### A crystal with the chosen electron affinity among films with (001) faces that contain iodine

I am looking for a crystal among 10 films with (001) faces that contain iodine whose electron affinity is 3.49 eV, within 0.10 eV. Each candidate is calculated in turn with PBEsol in VASP.

Earlier calculations provide the band gap for all candidates, listed here.

```
candidate,crystal structure,film,band gap (eV)
Ba2ICl3(001),–,"9 Å, I at the surface",4.3
LiI(001),–,"15 Å, Li at the surface",4.2
InI(001),Cmcm,7.0 Å,1.7
NaIO4(001),I4_1/a,11.7 Å,2.0
Na2Li3I5(001),–,"15 Å, Na at the surface",4.1
PtI2(001),P2_1/c,13.6 Å,0.6
In3Tl2I5(001),–,"12 Å, Tl at the surface",1.5
PbI2(001),rutile,9.5 Å,2.1
Cd2As3I(001),C2/c,7.8 Å,0.4
CaI2(001),Pnnm,9.1 Å,3.8
```

The choice is guided by earlier results for films with (001) faces that contain iodine. In these, crystals with a larger band gap mostly have a smaller electron affinity.

First candidate: Ba2ICl3(001), with an electron affinity of 2.20 eV. The value falls short, so I move to CaI2(001), where the band gap is smaller (3.8 eV). It gives 2.42 eV. A linear estimate from the last two results gives a band gap of about 1.4 eV. The closest remaining candidate is In3Tl2I5(001) (1.5 eV). Its result is 3.53 eV. This is the crystal that was looked for, so the search ends here.